The change in volume per atom of AlCo (CsCl type) as a function of the pressure

For AlCo (CsCl type), the goal is a change in volume per atom of -4.747 % within 0.300 %, and PBE calculations in GPAW are used to find the pressure that achieves it. Runs were possible at 5, 10, 15 and 20 GPa and at no other settings, which limits the question to these points.

The search opens with a run at 5 GPa, which gives -2.584 %. With the first run at a limit of the range and its value too high, the search could move in one direction only. It turned next to 10 GPa, and the result was -4.854 %. The value is therefore acceptable, and the search concludes after two runs in total.